Finding a target volume per atom for ZrHfTa2NbC5 (Imm2) by varying the biaxial strain in the (001) plane

Here we search for the biaxial strain in the (001) plane that gives ZrHfTa2NbC5 (Imm2) a volume per atom of 11.240 Å³, with a tolerance of 0.050 Å³, by running PBEsol calculations in VASP 6.6.1. Runs are available at -3, -1.5, 0, +1.5 and +3 % and at no other settings.

Starting at 0 %, the calculation returns 11.516 Å³.

It helps to recall that stretching a crystal usually gives it more volume. With the value too high, this points us toward -1.5 %, which gives 11.273 Å³.

We are now close enough to the target of 11.240 Å³, and the search is complete after two runs.